Here the target is a mean nearest-neighbour distance of 2.391 Å for BaSeS3 (P2_1/m), within 0.001 Å, and the quantity we vary is the thickness of a film with (100) faces. Calculations are done with PBEsol in GPAW 26.7.0. Keep in mind that calculations are available only at 5.4, 10.9, 16.3 and 21.7 Å, so the answer has to be one of these settings.

A first run at 21.7 Å gives 2.402 Å. Result of the first run, at an extreme setting: too high. Settings on one side are therefore excluded, and 16.3 Å is run next. It gives 2.398 Å. Since the last step helped but did not reach the target, we push on to 5.4 Å and get 2.391 Å. This meets the target of 2.391 Å within the tolerance, so no further runs are needed.